# Finding a crystal with a target formation energy among crystals of space group P312

The task is to pick, from 14 crystals of space group P312, a crystal whose formation energy is -1.78 eV/atom, within 0.06 eV/atom. The formation energy is computed with HSE06 in the unnamed plane-wave code, one candidate after another. The table below lists the mean nearest-neighbour distance of each candidate, as known from earlier calculations.

```
candidate  mean nearest-neighbour distance (Å)
SrMnTeO6                                1.9697
ZrMoN2                                  2.2067
VMoN2                                   2.0756
SrMnWO6                                 1.9636
Al10WMo                                 2.7352
SrReTeO6                                2.0175
KMnAgCl6                                2.4397
SrMoTeO6                                2.0143
KLiMnCl6                                2.4087
HfMoN2                                  2.2108
TiMoN2                                  2.1271
TaAl10W                                 2.7561
KNaMnCl6                                2.4402
GaBiTeO6                                1.9794
```

Earlier results for crystals of space group P312 suggest that a larger mean nearest-neighbour distance usually goes with a higher formation energy, and we use that to guide the choice.

The first candidate is VMoN2, with a formation energy of -0.75 eV/atom. The value is above the target. A crystal with a smaller mean nearest-neighbour distance is needed, so I took SrMnWO6 (mean nearest-neighbour distance of 1.9636 Å), and it gives -2.30 eV/atom. Drawing a straight line through the last two points, the target corresponds to a mean nearest-neighbour distance near 2.0012 Å. The nearest remaining crystal is SrMoTeO6 (2.0143 Å), which gives -1.82 eV/atom. So this is the one, and the search ends after three runs.